In this part I wanted to find out which of 11 films that contain sodium has an ionisation energy of 4.35 eV, within 0.10 eV. I calculated the ionisation energy for one candidate at a time with LDA in VASP.

The following table shows the mean nearest-neighbour distance of the candidates, as known from earlier calculations.

| candidate | crystal structure | film | mean nearest-neighbour distance (Å) |
|---|---|---|---|
| Na2Te(111) | antifluorite | 8.2 Å | 3.05 |
| NaAlSi(100) | P4/nmm | 8.1 Å | 2.66 |
| Na2S(110) | antifluorite | 15.8 Å | 2.73 |
| NaNbO3(11-20) | R3c | 10.8 Å | 1.95 |
| Na3AgO2(111) | – | 13 Å, Ag at the surface | 2.32 |
| NaLiNb2O6(0001) | – | 9 Å, Na at the surface | 1.93 |
| Na4Br2O(001) | I4/mmm | 14.5 Å | 2.43 |
| Na2O(111) | – | 13 Å, Na at the surface | 2.33 |
| NaSnP(11-20) | P6_3mc | 5.8 Å | 2.60 |
| Na2SO4(010) | Fddd | 4.8 Å | 1.71 |
| NaAg2SbS4(100) | I-42m | 12.1 Å | 2.41 |

For films that contain sodium, earlier results suggest that the ionisation energy is mostly lower when the mean nearest-neighbour distance is larger. I used this rule to pick candidates.

My first calculation was for Na2SO4(010), with a result of 6.71 eV. Because the result was too high, I looked for a larger mean nearest-neighbour distance and chose NaSnP(11-20) at 2.60 Å. I got 4.38 eV. That meets the target of 4.35 eV within the tolerance, so this is the crystal I wanted, found after two runs.